At which share of Se replaced by Te does ZnSe (zinc blende) reach a volume per atom of 25.12 Å³, within 0.30 Å³? I worked this out with PET-OMAD-S calculations in UPET. For the setting itself, the options are limited to 0, 25, 50, 75 and 100 %.

First I tried 100 % and got 28.01 Å³. After the first result came back too high at an end of the range, the search could only go one way. 75 % was next in line and returned 26.56 Å³. A linear estimate from the last two runs gives about 50 %. Running at 50 %, the nearest setting available, gave 25.13 Å³. That was close enough, so the search ended after three runs.